## Search over pressure for a target lattice parameter a of LiHfTiBiO6 (F-43m)

Runs with PBEsol in VASP were carried out on LiHfTiBiO6 (F-43m) to find the pressure that gives a lattice parameter a of 7.818 Å, within 0.007 Å. Runs are possible at 0, 3, 6, 9 and 12 GPa and at no other settings.

A first run was made at 0 GPa, giving 7.898 Å.

It is known that pressure usually shortens the lattice parameters. As the current value is too high, 6 GPa is chosen for the next run, and a value of 7.819 Å is obtained. The value is accepted, since it falls within the tolerance of the target. The search ends after two runs.